Using VASP at the r2SCAN level, we looked for a crystal among 9 crystals that contain selenium whose bulk modulus is 47 GPa, within 2 GPa, one calculation at a time.

For each candidate, the volume per atom from earlier calculations is as follows:

```
candidate           volume per atom (Å³)
Cs8TeSeS2 (C2/m)                  50.100
Hg4TeSe3 (Pmm2)                   31.080
Pb4Te3Se (Pm-3m)                  33.646
Y2CdSe4 (spinel)                  28.855
Cu3PSe4 (P-43m)                   20.525
Cu2HgSiSe4 (I-42m)                22.553
SnPb2Se3 (P-3m1)                  28.759
ZrSe (WC type)                    20.130
BeSe (NiAs type)                  14.832
```

Among earlier results for crystals that contain selenium, those with a larger volume per atom mostly have a lower bulk modulus, which guides the choice here.

1. For ZrSe, the first candidate, the bulk modulus is 126 GPa.
2. The value is too high, so the next candidate, Cs8TeSeS2, has a larger volume per atom (50.100 Å³). It yields 13 GPa.
3. The result is below the target, so we moved to Hg4TeSe3, whose volume per atom is smaller at 31.080 Å³. It gives 47 GPa.

So this is the one, and the search is complete after three runs.